Screening crystals of space group P4/mmm that contain silver for a target shear modulus

We look for a crystal with a shear modulus of 26.7 GPa, within 3.0 GPa, among 10 crystals of space group P4/mmm that contain silver. Each candidate is calculated separately with MACE-MPA-0, using MACE.

For each candidate, the mean nearest-neighbour distance has been computed before. The following table lists these values.

| candidate | mean nearest-neighbour distance (Å) |
|---|---|
| TiAg3 | 2.907 |
| KTa2AgO6 | 2.172 |
| LiAgO | 2.100 |
| InAg6Sn | 2.998 |
| CuAgPt2 | 2.757 |
| Mn2NiAg | 2.611 |
| Nb2AgRu | 2.789 |
| Cu5Ag | 2.569 |
| LaTi2AgO6 | 2.108 |
| LiAgBrCl | 2.805 |

Previous work on crystals of space group P4/mmm that contain silver indicates that a larger mean nearest-neighbour distance usually accompanies a lower shear modulus. This relation helps decide which candidate to try next.

The first calculation, for Cu5Ag, yields a shear modulus of 41.3 GPa. Since the last result is too high, CuAgPt2 is chosen next for its larger mean nearest-neighbour distance of 2.757 Å. The calculation gives 49.9 GPa. The calculation for CuAgPt2 did not follow the rule of thumb, as its result lies further from the target. The mean nearest-neighbour distance is thus only a rough guide, and the search proceeds. To bring the value down toward the target, we move to a larger mean nearest-neighbour distance with InAg6Sn, whose mean nearest-neighbour distance is 2.998 Å. Its result is 16.8 GPa. A straight line through the last two results puts the target at a mean nearest-neighbour distance of about 2.926 Å. Of the crystals left, TiAg3 comes nearest (2.907 Å), and it gives 25.5 GPa. This is the crystal the search was looking for, so no further candidates need to be checked.